Using PBEsol+D3 in GPAW, we will calculate the effective electron mass of 8 crystals that contain zinc one by one until we find one at 0.422 mₑ, allowing a deviation of 0.005 mₑ. These calculations start from structures that had already been relaxed with r2SCAN.

Here is the minimum direct gap of every candidate, taken from earlier calculations:

```
candidate	minimum direct gap (eV)
ZnBeSn2As4 (I-4)	0.36
ZnCdSeS (P3m1)	0.67
Zn5Cd3S8 (P3m1)	1.12
MgZn3Te2Se2 (P3m1)	0.40
Zn2PHO5 (P-1)	3.44
MgZn5Te6 (Pmm2)	1.27
Zn2CdHgS4 (P3m1)	0.58
Zn3BeS4 (P3m1)	2.49
```

Earlier results for crystals that contain zinc show that those with a larger minimum direct gap mostly have a larger effective electron mass. We can use this to guide the choice.

First on the list is ZnCdSeS, which gives an effective electron mass of 0.096 mₑ. Because the result is too low, we choose Zn2PHO5, whose minimum direct gap of 3.44 eV is larger. Its result is 0.419 mₑ. That value is close enough to the target of 0.422 mₑ, and this crystal is the one the search was after. It took two runs.